Adjustment of biaxial strain in the (010) plane to reach the required mean nearest-neighbour distance of NaLi7O4 (Cm)

This memo records a search for the biaxial strain in the (010) plane at which NaLi7O4 (Cm) has a mean nearest-neighbour distance of 1.946 Å, within 0.001 Å, using SevenNet-l3i5+D3(BJ) in SevenNet. Only the settings -0.5, 0, +0.5 and +1 % can be run.

The first run, at 0 %, gives 1.941 Å. Value so far: too low. Known behaviour: stretching a crystal usually moves its atoms apart. Next setting: +1 %, result 1.950 Å. From a straight line through the two latest results, the target falls at roughly +0.56 %. The closest available setting is +0.5 %. It yields 1.946 Å. The target of 1.946 Å is met at +0.5 %, with 1.946 Å.